A search was made for the pressure at which the lattice parameter a of Al (fcc) equals 3.9288 Å to within 0.0070 Å, using PBEsol as implemented in VASP 6.6.1. Calculations are available only at 0, 3, 6 and 12 GPa, so the search is confined to these settings.

A first run at 0 GPa produces 4.0147 Å.

Because pressure usually shortens the lattice parameters, a result that is too high points to the side of the range where 3 GPa lies, and the run at that setting gave 3.9700 Å.

According to a linear estimate from the last two runs, the target lies near 5.8 GPa. At 6 GPa, the nearest setting available, the calculation yields 3.9317 Å.

This is close enough to the target of 3.9288 Å, and the search ended after three runs.